## Share of C replaced by Ge as a handle on the mean nearest-neighbour distance of SiC (P6_3mc)

In this exercise, the share of C replaced by Ge is varied until the mean nearest-neighbour distance of SiC (P6_3mc) lies within 0.03 Å of 2.41 Å. The mean nearest-neighbour distance is calculated with PBE in Quantum ESPRESSO. Keep in mind that calculations are possible at 0, 25, 50, 75 and 100 % only.

We start at 0 % and obtain 1.89 Å. Since the starting setting was an extreme one and its result came out too low, the search can only move in one direction. Trying 50 % gives 2.05 Å.

Right direction, but not far enough yet. A run at 75 % gives 2.23 Å. Next, a linear estimate from the last two runs gives about 100 %, so the run is made at 100 %. It gives 2.42 Å. Since this is within the tolerance, no further runs are needed. In total the search took four runs.